We are looking for a crystal among 11 crystals that contain aluminium whose formation energy is -1.4118 eV/atom, give or take 0.1000 eV/atom. Each candidate is calculated separately with SevenNet-l3i5 in SevenNet. Here are the mean nearest-neighbour distances of the candidates, all from earlier calculations.

```
candidate	mean nearest-neighbour distance (Å)
AlInCu2O4 (C2/m)	1.909
Al10WMo (P312)	2.749
Al3Mo2 (Fmmm)	2.664
Al2ClF5 (I4/mmm)	1.883
YSc4AlN6 (C2)	2.198
AlCoCuIr (P3m1)	2.542
BaSr3Nb2Al2O12 (I4mm)	2.118
Al2Co3Ru3 (P-6m2)	2.593
GaAlP2 (P4/mmm)	2.537
Al5Sb3As2 (I-4m2)	2.596
Al12W (Im-3)	2.735
```

The choice is guided by what earlier results show for crystals that contain aluminium: where the mean nearest-neighbour distance is larger, the formation energy is mostly higher as well.

For Al2ClF5, the first crystal we try, the result is -3.1188 eV/atom.

The value is below the target, so we go to a larger mean nearest-neighbour distance. GaAlP2, with 2.537 Å, gives -0.2170 eV/atom.

A straight line through the last two results puts the target at a mean nearest-neighbour distance of about 2.268 Å. Among the remaining candidates, YSc4AlN6 comes nearest (2.198 Å), and it gives -1.6899 eV/atom.

After three runs, the search ends without a match. Going by the results so far and the rule we used to choose candidates, the crystal we want should have a mean nearest-neighbour distance between 2.198 Å and 2.537 Å, but none of the untried candidates falls in that range. The closest result was the one for YSc4AlN6, at -1.6899 eV/atom.